## Finding the strain along [001] under uniaxial stress that gives Ge4Se3S (Pm) the wanted band gap

Question: which strain along [001] under uniaxial stress brings the band gap of Ge4Se3S (Pm) to 1.39 eV, within 0.01 eV? We use GLLB-SC calculations in GPAW to find out. The structures used here come from an earlier relaxation with rev-vdW-DF2, which is another method. The available settings are -1, -0.5, 0, +0.5 and +1 %. No other values can be used.

At 0 %, the first run gives 1.43 eV. Too high. With only one run, the direction is unknown. So we try +0.5 % next and get 1.39 eV. This lies within the tolerance. The search took two runs.